The aim is to find the biaxial strain in the (001) plane at which Sc2GaInO6 (Cm) has a band gap of 3.22 eV (tolerance 0.01 eV). Calculations were run with PBEsol in SIESTA 5.4.2. The available settings are limited to -1.2, 0, +1.2 and +2.4 %.

At 0 %, the starting point, the result is 3.32 eV.

The value is above the target. With only one point the direction is unclear, so +1.2 % is tried next, giving 3.22 eV. That lies close enough to 3.22 eV, and the search stops after two runs.